The task is to find which of 10 crystals of space group P3m1 has a Young's modulus of 369 GPa, within 10 GPa. The Young's modulus is calculated with PET-OMAD-S in UPET 0.3.1, one candidate at a time. Previous calculations provide the formation energy for all candidates. They are shown in the table that follows.

<table>
<tr><th>candidate</th><th>formation energy (eV/atom)</th></tr>
<tr><td>InB2SbP2</td><td>0.211</td></tr>
<tr><td>Ga3Bi2Sb</td><td>0.002</td></tr>
<tr><td>TaW2Mo3N6</td><td>−0.364</td></tr>
<tr><td>Zr2NbCN2</td><td>−1.487</td></tr>
<tr><td>PdPtSnBi</td><td>−0.420</td></tr>
<tr><td>HfTa2CN2</td><td>−1.198</td></tr>
<tr><td>Zn5CdTe3S3</td><td>−0.509</td></tr>
<tr><td>ZrTa3Al2C2</td><td>−0.622</td></tr>
<tr><td>Cu2TeS</td><td>−0.076</td></tr>
<tr><td>TiMoSiGe</td><td>−0.371</td></tr>
</table>

In earlier results for crystals of space group P3m1, the crystals whose formation energy is higher mostly have a Young's modulus that is lower. This trend guides the choice.

1. For Ga3Bi2Sb, the first candidate, the calculation gives a Young's modulus of 50 GPa.
2. This is too low, so the next candidate should have a lower formation energy: HfTa2CN2, with a formation energy of −1.198 eV/atom. It gives 356 GPa.
3. To bring the value up, we move to a lower formation energy and take Zr2NbCN2, at −1.487 eV/atom. The calculation gives 366 GPa.

The calculation for Zr2NbCN2 gives 366 GPa, which meets the target. In all, three runs were needed.